The question was which of 11 films with (11-20) faces had a surface energy of 0.75 J/m², within 0.10 J/m². We calculated the surface energy one candidate at a time, with PET-MAD-S 1.6 in UPET 0.3.1.

The mean nearest-neighbour distance of every candidate was already known from earlier calculations. Here they are.

| candidate | crystal structure | film | mean nearest-neighbour distance (Å) |
|---|---|---|---|
| Pb5SeS4(11-20) | R-3m | 4.3 Å | 2.7178 |
| VWCN(11-20) | R3m | 6.1 Å | 1.9557 |
| NbN(11-20) | WC type | 5.9 Å | 2.1138 |
| SrAlGe(11-20) | P-6m2 | 8.7 Å | 2.7767 |
| Al2SbAs(11-20) | P3m1 | 10.4 Å | 2.4922 |
| GaBP2(11-20) | P3m1 | 8.8 Å | 2.0398 |
| Ge2PbC(11-20) | P-6m2 | 5.9 Å | 2.1200 |
| NbAlN2(11-20) | R-3m | 7.2 Å | 2.0066 |
| MgZnSe2(11-20) | P3m1 | 10.4 Å | 2.4516 |
| ScTaN2(11-20) | P6_3/mmc | 7.6 Å | 2.1031 |
| Ti2C(11-20) | R-3m | 6.2 Å | 2.0438 |

The choice followed earlier results for films with (11-20) faces. In these, the surface energy was mostly lower where the mean nearest-neighbour distance was larger.

A first calculation on Ti2C(11-20) gave a surface energy of 3.18 J/m².

That was too high. So a crystal with a larger mean nearest-neighbour distance came next: Pb5SeS4(11-20), with 2.7178 Å. It gave 0.22 J/m².

The result was below the target. We chose Al2SbAs(11-20), whose mean nearest-neighbour distance was smaller at 2.4922 Å. It gave 0.59 J/m².

From the last two results, a straight line pointed to a mean nearest-neighbour distance near 2.3946 Å. We took MgZnSe2(11-20), whose mean nearest-neighbour distance was 2.4516 Å. It gave 0.44 J/m².

This time the rule of thumb failed. MgZnSe2(11-20) was further from the target. So mean nearest-neighbour distance was not all that counted, and we continued. Because the last result was too low, Ge2PbC(11-20), with a smaller mean nearest-neighbour distance of 2.1200 Å, was calculated next and gave 0.69 J/m².

This was the crystal we were looking for. The search stopped.